Which of 8 crystals that contain lanthanum reaches a band gap of 0.949 eV, within 0.100 eV? To answer this, I computed the band gap of one candidate at a time with LDA in Quantum ESPRESSO 7.5. All calculations start from structures that I relaxed previously with PBEsol.

The candidates and their known mean atomic masses are shown in the table below.

```
candidate               mean atomic mass (u)
La3Ti2N3O4 (I-4m2)                     51.54
LaScHf2O7 (C2)                         59.35
LaRu3Si2 (P6/mmm)                      83.05
LaPb3 (Cu3Au type)                    190.13
LaIn2SbO6 (P-3m1)                      58.63
LaHg5 (P6/mmm)                        190.31
LaCo3Ni2 (Cmmm)                        72.18
Cs2NaLaBr2Cl4 (P4/mmm)                 72.93
```

Within crystals that contain lanthanum, earlier calculations show that the band gap mostly moves against the mean atomic mass, such that a higher mean atomic mass means a smaller band gap. The search followed this trend. I began with LaRu3Si2 and found a band gap of 0.000 eV. Since the result is below the target, the next candidate was La3Ti2N3O4, with a lower mean atomic mass of 51.54 u. This gave 0.907 eV. The crystal thus meets the criterion, and the search was complete after two runs.